Adjusting biaxial strain in the (001) plane to bring BaHf2PbO6 (P4/mmm) to a target band gap

Target for BaHf2PbO6 (P4/mmm): a band gap of 3.285 eV, within 0.009 eV. I vary the biaxial strain in the (001) plane and calculate each setting with LDA in GPAW 26.7.0. Before these calculations I had relaxed all crystal structures with PBEsol. I can only run the calculations at -4.5, -3, -1.5 and 0 %.

First run at -1.5 %: 3.344 eV. That is too high, and one run does not tell me which way to move, so I try 0 % next. It gives 3.384 eV. The last step went the wrong way. At -3 %, on the opposite side, I get 3.286 eV. That is within the tolerance, so I stop here after three runs.

The table below gives every run in the order it was made.

| strain (%) | band gap (eV) |
|---|---|
| -1.5 | 3.344 |
| 0 | 3.384 |
| -3 | 3.286 |